We searched among 14 crystals that contain sulfur for one with a density of 2.81 g/cm³, within 0.10 g/cm³, calculating the density of one candidate at a time with r2SCAN in VASP.

We already had the mean atomic mass for all candidates, as shown in the table.

```
candidate	structure	mean atomic mass (u)
Mg3Cd3SeS5	P3m1	54.1
In6TeSe2S12	I4/m	64.7
NbCuS3	C2/m	50.5
Cd3SnS4	Pm-3m	73.0
Sn5Se4S	Immm	94.1
La2SeS	P4/mmm	97.2
Na4MnSN2	P4/mmm	25.9
Cd3Te2S	I-4m2	104.1
TlCu4S3	P4/mmm	69.3
GeSnS4	I-4	53.3
In4Cu4SeS7	Imm2	63.6
ZnCdCu4Sn2S8	C2	57.9
Pb4SeS3	Pm-3m	125.5
AgHgSbS3	Cc	87.7
```

Among crystals that contain sulfur, earlier results showed that the density was mostly higher where the mean atomic mass was higher. The search followed this trend.

1. The search started with Cd3SnS4. Its density was 5.71 g/cm³.
2. Being too high, the result led to the choice of Na4MnSN2, a crystal with a lower mean atomic mass of 25.9 u, which yielded 2.85 g/cm³.

The result was within the tolerance of the target, which identified this crystal as the one sought.